Out of 11 crystals with the half-Heusler structure, the goal is one with a longitudinal speed of sound of 4.03 km/s, within 0.06 km/s. Candidates are calculated one after another with SevenNet-l3i5 in SevenNet.

For each candidate, the volume per atom is known from earlier work. The table lists them.

```
candidate  volume per atom (Å³)
BaHF                     20.214
CuPtSb                   19.037
PtIrSi                   15.432
CoPtSi                   14.047
NbCoSi                   15.149
AlGaCu                   16.254
YPtSb                    24.227
VNiAs                    14.977
ThPtSn                   26.462
AlGaCo                   15.182
HfPtSi                   18.905
```

For crystals with the half-Heusler structure, previous results suggest that the volume per atom and the longitudinal speed of sound tend to move in opposite directions. So a candidate with a larger volume per atom is likely to have a lower longitudinal speed of sound.

I started with CuPtSb, which gives 3.45 km/s. That is too low, so the next candidate should have a smaller volume per atom: PtIrSi, with 15.432 Å³. It gives 4.45 km/s. A straight line through the last two results puts the target at a volume per atom of about 16.946 Å³. Of the remaining candidates, AlGaCu comes nearest (16.254 Å³), and it gives 4.72 km/s. So AlGaCu didn't follow the trend. Its result is further off, and the volume per atom is evidently not all that counts. We are above the target, so I chose HfPtSi, which has a larger volume per atom (18.905 Å³). The calculation gives 4.06 km/s. So this crystal is the one, found after four runs.